The share of Se replaced by O is sought at which the lattice parameter a of ZnSe (zinc blende) comes to 5.616 Å, within 0.060 Å. The lattice parameter a is calculated with AM05 in SIESTA. Only the settings 0, 25, 75 and 100 % are available for calculation.

Run 1 (75 %): 4.817 Å. The value is too low. One run does not give the direction, so a second run follows at 100 %: 4.552 Å. Away from the target, so the direction is reversed. Run at 0 %: 5.652 Å. This is within the tolerance, and the search ends. For exactly 5.616 Å, interpolation between runs points to about 3.2 %.